Problem: at which share of Pt replaced by Pd does the shear modulus of PtS (P4_2/mmc) reach 34.18 GPa, within 0.70 GPa? We answer this with PET-OMat-S calculations in UPET. Calculations are available only at the following settings: 0, 25, 50, 75 and 100 %.

The first run, at 50 %, gives 27.27 GPa. This is too low. With one point we cannot tell which way to go, so a second run is made at 75 %. It gives 23.79 GPa. Fitting a straight line to the last two results puts the target at roughly 0 %. Running at 0 %, the nearest setting, gives 34.01 GPa. That value lies close enough to the target of 34.18 GPa, and the search stops after three runs.